Aim of this experiment: find the pressure that brings the change in volume per atom of Cs2Ge2Br3Cl3 (P-4m2) to −6.536 % (tolerance 0.200 %). Method: PBE, as implemented in GPAW 26.7.0. For this question, only the settings 0.5, 1, 1.5 and 2 GPa are open to us in the runs.

Run 1 is made at 0.5 GPa. Result: −1.896 %. Because the opening run was made at an extreme setting and already gave a value that is too high, the search can only move in one direction. We continue with 1.5 GPa, which yields −5.177 %. A straight line through the last two runs reaches the target at about 1.91 GPa. The nearest available setting is 2 GPa, which gives −6.617 %. This lies within the tolerance around the target of −6.536 %, so the search ends after three runs.